**Tuning the volume per atom of Ga2CdAs2 (Cmmm) by pressure**

The question for this entry: at which pressure does the volume per atom of Ga2CdAs2 (Cmmm) reach 20.194 Å³, within 0.070 Å³? We answer it with r2SCAN+D3(BJ) calculations in the unnamed code. Runs are possible only at 0, 2, 4 and 6 GPa.

Starting point: 2 GPa, which gives 19.594 Å³.
Our last value was too low, and since pressure lowers the volume per atom, we know where to look next. The run at 0 GPa gives 20.165 Å³.
The result lies within the tolerance, and we stop the search at this point.